### Finding a crystal with a wanted ionisation energy among films with (11-20) faces

Using PBEsol in VASP 6.6.1, I calculated the ionisation energy for one candidate at a time, to find which of 10 films with (11-20) faces reaches 5.152 eV within 0.040 eV.

As a starting point, here are the band gaps of the candidates from earlier calculations.

| candidate | crystal structure | film | band gap (eV) |
|---|---|---|---|
| MgO(11-20) | wurtzite | 5.0 Å | 2.79 |
| GaAlP2(11-20) | – | 8 Å, P at the surface | 1.21 |
| BeGeAs2(11-20) | P3m1 | 7.6 Å | 0.67 |
| ScAlGaN3(11-20) | P3m1 | 6.4 Å | 1.95 |
| Ga2AsP(11-20) | R3m | 5.9 Å | 0.20 |
| MgS(11-20) | wurtzite | 18.1 Å | 3.35 |
| GaBSb2(11-20) | R3m | 8.0 Å | 0.27 |
| AlAuTe2(11-20) | P3m1 | 6.6 Å | 0.47 |
| HfTeO(11-20) | P3m1 | 5.3 Å | 1.07 |
| Zn3Cd2Te2S3(11-20) | R3m | 4.1 Å | 2.51 |

The search was guided by a trend seen in earlier results for films with (11-20) faces, namely that a larger band gap mostly comes with a higher ionisation energy.

The first calculation, for GaBSb2(11-20), gave 4.671 eV. As the value was too low, I moved to GaAlP2(11-20), whose band gap of 1.21 eV is larger. It gave 5.576 eV. On a straight line through the two latest results, the target corresponds to a band gap of about 0.77 eV. Among the remaining crystals, BeGeAs2(11-20) is closest at 0.67 eV. It gave 5.235 eV. A linear estimate from the last two results gives a band gap of about 0.54 eV. The closest remaining candidate is AlAuTe2(11-20), with 0.47 eV, which gave 5.166 eV. This crystal is therefore the one sought, found after four runs.